At which strain along [0001] under uniaxial stress does Mo2TeS3 (P3m1) reach a transverse strain of -0.07 %, within 0.01 %? I worked this out with LDA calculations in Quantum ESPRESSO. Runs are possible at -1.5, -0.75, +0.75 and +1.5 % and at no setting in between.

The run at -0.75 % came first, with 0.04 %. With the current value too high, and given that a crystal that is stretched in one direction usually shrinks across it, the sensible next step was +0.75 %. It produced -0.03 %.

Drawing a straight line through the last two results puts the target near +1.61 %, so I went to the closest setting, +1.5 %, and got -0.07 %. That was close enough, so the search ended after three runs.